Sequential LDA calculations in VASP 6.6.1 are used to identify, among 9 crystals of space group Pm, a crystal with an effective hole mass of 0.28 mₑ within 0.02 mₑ.

For each candidate, the band gap is available from earlier calculations and is given in the table below.

| candidate | band gap (eV) |
|---|---|
| Zn8Cd2Te3Se4S3 | 0.54 |
| Mg3Cd4HgTe8 | 0.82 |
| In4SeS3 | 0.51 |
| Mg3Cd4HgS8 | 1.24 |
| Mg3Cd4HgSe8 | 0.72 |
| W4Se5S3 | 0.80 |
| ScBiSb2Te6 | 0.34 |
| Al2In2As3P | 0.74 |
| ScAlGa2N4 | 2.81 |

For crystals of space group Pm, a larger effective hole mass is mostly found together with a larger band gap, according to earlier results. Candidates are chosen accordingly.

Starting with Zn8Cd2Te3Se4S3, the effective hole mass is 0.33 mₑ. The next candidate, In4SeS3, has a smaller band gap of 0.51 eV, chosen because the last result was too high. Its result is 0.27 mₑ. This crystal is therefore identified as the one sought, and no further candidates are examined.